For MnHg2S3 (I-4m2) we set out to find the biaxial strain in the (100) plane at which its volume per atom reaches 24.379 Å³, within 0.020 Å³, by calculation with PET-OMat-S+D3(BJ) in UPET 0.3.1. The calculations could only be carried out at 0, +0.5, +1 and +1.5 %, so the answer has to be read from these settings.

The search opened with a run at 0 %, which gave 24.171 Å³.

The value obtained so far was too low, and since stretching a crystal usually gives it more volume, the search moved to +1 %, which gave 24.375 Å³.

The result matches the target of 24.379 Å³ within the tolerance, and with two runs made the search was finished.